Among 11 crystals of space group P4mm, a crystal is sought with a minimum direct gap of 2.34 eV, within a tolerance of 0.05 eV. The minimum direct gap of each candidate is calculated in turn with rVV10, using VASP.

The table below lists the mean nearest-neighbour distance of each candidate, taken from earlier calculations.

| candidate | mean nearest-neighbour distance (Å) |
|---|---|
| SrTi2PbO6 | 2.0795 |
| SnPbO2 | 2.2839 |
| SnPbO3 | 2.1732 |
| ZrHfPb2O6 | 2.1586 |
| TiSnPb2O6 | 2.0751 |
| MgSn3O4 | 2.1683 |
| CdSnO2 | 2.2544 |
| BaSnO2 | 2.3798 |
| PbTiO3 | 2.0167 |
| GeSnO2 | 2.1643 |
| In2CdSnO4 | 2.2347 |

In earlier results for crystals of space group P4mm, the mean nearest-neighbour distance and the minimum direct gap mostly move in opposite directions, those with a larger mean nearest-neighbour distance having a smaller minimum direct gap. This serves as a guide to the choice.

The first candidate is SnPbO3, for which the minimum direct gap comes out as 1.61 eV. Being too low, this value points to a crystal with a smaller mean nearest-neighbour distance. TiSnPb2O6, with 2.0751 Å, is calculated next and gives 2.30 eV. With this value, the crystal meets the target of 2.34 eV and the search is complete after two runs.